Calculations with PET-OMat-S in UPET were used to find the biaxial strain in the (0001) plane at which ZrN (NiAs type) has a minimum optical phonon frequency of 170.71 cm⁻¹, within 0.40 cm⁻¹. Calculations are available only at -4.5, -3, -1.5 and 0 %.

A first calculation at 0 % yielded 167.34 cm⁻¹. At the end of the range, the first run fell short of the target. This leaves only settings on one side as candidates. We therefore turn to -1.5 %. It gives 170.76 cm⁻¹. This meets the tolerance. In total, the search required two runs. From interpolation between the runs, exactly 170.71 cm⁻¹ corresponds to about -1.48 %.